## Tuning the mean nearest-neighbour distance of YSc6InN8 (Pmm2) through the biaxial strain in the (001) plane

This page records a search for the biaxial strain in the (001) plane that gives YSc6InN8 (Pmm2) a mean nearest-neighbour distance of 2.249 Å, within 0.001 Å. All runs were made with PBE in VASP. Only the settings -0.75, 0, +0.75 and +1.5 % can be used for the runs.

The first run is made at 0 %, and 2.256 Å is obtained.

Because stretching a crystal usually moves its atoms apart, a value that is too high indicates on which side the next setting should lie. The setting −0.75 % was taken and yielded 2.249 Å.

With this, the target of 2.249 Å is met within the tolerance, and the search is ended.